Finding a target longitudinal speed of sound among crystals of space group P3m1

Target: longitudinal speed of sound equal to 2.939 km/s within 0.100 km/s, among 13 crystals of space group P3m1. Method PET-MAD-S 1.6, code UPET 0.3.1, one candidate per run.

Known beforehand for each candidate is its mean atomic mass:

| candidate | mean atomic mass (u) |
|---|---|
| Zn3Cd3Se2S4 | 68.30 |
| Mg2Zn2TeSe3 | 67.99 |
| AlIn2Sb2P | 88.52 |
| Cd6SeS5 | 76.14 |
| Zr3HfRe8 | 161.82 |
| In6SbAs3P2 | 91.45 |
| HfTiNbN3 | 60.21 |
| Al3Cu4Ag3 | 65.87 |
| Zn6TeSe3S2 | 68.41 |
| AuPdSnBi | 157.77 |
| GePbC2 | 75.96 |
| Cd2HgTe2Se | 126.60 |
| Ga2BSb3 | 85.92 |

In crystals of space group P3m1, the mean atomic mass and longitudinal speed of sound have mostly moved in opposite directions in earlier results: a higher mean atomic mass, a lower longitudinal speed of sound. That is used to pick the next candidate.

Starting with Mg2Zn2TeSe3, the longitudinal speed of sound comes out as 4.168 km/s. Too high. Moving to a higher mean atomic mass, I ran Cd2HgTe2Se (mean atomic mass 126.60 u) and got 2.990 km/s. This crystal meets the target within the tolerance. Total: two runs.